# Band gap of PbS (rock salt) as a function of biaxial strain in the (001) plane

At which biaxial strain in the (001) plane does the band gap of PbS (rock salt) equal 0.776 eV, within 0.010 eV? r2SCAN calculations in VASP 6.6.1 are used to answer this. Runs are available at -1.5, 0, +1.5 and +3 % and at no intermediate or further settings.

The first run, at 0 %, gives 0.703 eV.

Too low a value was obtained. With only one run the direction is unknown, so a second one is done at +3 %. It gives 0.838 eV.

A linear estimate from the last two results gives about +1.6 %. The closest setting that can be used is +1.5 %, and it gives 0.783 eV.

This meets the target within the tolerance. The search stops here, with three runs made in total.